## Selecting from crystals of three elements by volume per atom

The question here is which of 15 crystals of three elements has a volume per atom of 23.07 Å³, within 0.90 Å³. The volume per atom was calculated with PBE in VASP, for one candidate at a time. We list below the mean atomic mass of all candidates, which is known beforehand.

```
candidate,structure,mean atomic mass (u)
Be3TeSe2,Cmc2_1,52
Ga3As2P,P6_3mc,65
TiTaSi4,Amm2,57
InAg2F5,P6/mmm,53
Zr6InPb2,P-62m,120
La3Al4As,Pm-3m,75
Zn4SeS3,P-43m,55
In3SbAs2,Pmmm,103
TaW2N4,P1,86
CaRu2O4,P1,44
Lu2AlN3,P6/mmm,70
Mg3Cd2Te5,R3m,94
InBiO4,P2/c,65
Cs3SI,Pm-3m,112
HfSi3O8,P-4,33
```

For crystals of three elements, earlier results indicate that the volume per atom is mostly larger where the mean atomic mass is higher. The choice of candidates follows this trend.

For the first candidate, Mg3Cd2Te5, the calculation yields a volume per atom of 35.19 Å³.

Too high a value calls for a lower mean atomic mass. The next candidate is Ga3As2P, at 65 u, and it gives 22.75 Å³.

This crystal therefore meets the requirement, and no further candidates need to be calculated.